The task is to find the pressure at which YAlO3 (cubic perovskite) has a mean nearest-neighbour distance of 1.960 Å, within 0.002 Å, using LDA in GPAW 26.7.0. Calculations are available only at the following settings: 0, 5, 10 and 15 GPa.

The first run, at 0 GPa, gives 1.975 Å. Because pressure usually brings the atoms closer together and the value so far is too high, 5 GPa is the setting to try next. It gives 1.961 Å. The target of 1.960 Å is thus met within the tolerance, and the search stops here.